At which pressure does the mean nearest-neighbour distance of ZnAlGaSe4 (I-4) come to 2.4100 Å, within 0.0009 Å? This is determined below with PBEsol in the unnamed code. The settings considered here are restricted to 0, 0.5, 1 and 2 GPa.

The first run, at 0 GPa, yields 2.4152 Å. It is known that pressure usually brings the atoms closer together. With the current value too high, the calculation was therefore repeated at 1 GPa, which yielded 2.4058 Å. A linear estimate from the last two runs places the target near 0.55 GPa. The closest setting available is 0.5 GPa, and it yields 2.4104 Å. The target is thus reached within the tolerance, and the search was completed after three runs.